The aim here is to find the biaxial strain in the (100) plane at which Ga3AlAs4 (I-42m) has a volume per atom of 23.745 Å³, within 0.020 Å³, using GFN1-xTB calculations in tblite 0.8.0. Calculations can be carried out only at 0, +0.5, +1 and +1.5 %, so any answer is restricted to these settings.

The first run, at +0.5 %, gives 23.518 Å³. At this point the result is too low. It is known that stretching a crystal usually gives it more volume, so the search moves to +1.5 %, obtaining 23.753 Å³. The result is close enough to 23.745 Å³, and the search stops here after two runs.